The aim is a density of 5.542 g/cm³ for Cu4SnAs10 (R3m), with a tolerance of 0.004 g/cm³. The required strain along [0001] under uniaxial stress is located by a series of PET-MAD-S 1.6 calculations in UPET. The settings considered here are restricted to -1.5, -1, -0.5 and 0 %.

The first run, at 0 %, yields 5.479 g/cm³. It is known that stretching a crystal usually lowers its density. With the current value too low, the calculation was therefore repeated at -0.5 %, which yielded 5.517 g/cm³.

From a straight line through the two most recent results, the target is expected at about -0.83 %. The run is made at -1 %, the nearest available setting, and gives 5.542 g/cm³. The result is therefore sufficiently close to the target of 5.542 g/cm³, and no further runs were needed.